It was to be found which of 12 crystals that contain lanthanum reaches a formation energy of −1.458 eV/atom, within 0.060 eV/atom. For this, the candidates were calculated one at a time with HSE06, using VASP. Listed below is the volume per atom of each candidate, taken from earlier calculations.

| candidate | volume per atom (Å³) |
|---|---|
| LaAuSe2 (Pnnm) | 28.79 |
| LaScAu2O4 (C2/m) | 16.54 |
| LaAlCu2O4 (C2/m) | 13.88 |
| Li2LaAlO4 (C2/m) | 12.69 |
| LaAuO2 (Pnnm) | 17.12 |
| LaLuAl2O6 (P4/mmm) | 10.28 |
| LaYSi2O7 (C2/c) | 13.84 |
| LaGaO3 (R-3c) | 11.77 |
| La2O3 (P-3m1) | 16.31 |
| LaAgO2 (P6_3/mmc) | 19.38 |
| La2MgTiO6 (R-3) | 12.05 |
| La2MgHfO6 (R-3) | 12.95 |

The candidates were chosen with the help of earlier results for crystals that contain lanthanum, in which a larger volume per atom mostly goes together with a higher formation energy.

The first candidate taken was La2MgTiO6, and its formation energy came out as −3.453 eV/atom. Too low, so the search moved to a larger volume per atom, choosing LaAuSe2 at 28.79 Å³. It gave −1.466 eV/atom. The search ended with LaAuSe2: its value of −1.466 eV/atom meets the target, after two runs.